Calculations with PBEsol in the unnamed plane-wave code are used to find out at which thickness of a hydrogen-capped film with (110) faces the ionisation energy of SiGe (zinc blende) equals 4.424 eV, to within 0.020 eV. The set of settings for which runs can be carried out is fixed to 3.9, 7.9, 11.8 and 15.7 Å.

The first run, at 15.7 Å, gives 4.392 eV. Because the first run was made at an extreme setting and came out too low, every remaining choice lies on one side of it. The workflow therefore moves to 7.9 Å, and this run returns 4.540 eV. The target lies between the results at 7.9 Å and 15.7 Å, so the next run is at 11.8 Å, between the two. It gives 4.433 eV. That is close enough to the target of 4.424 eV, and the search stops after three runs.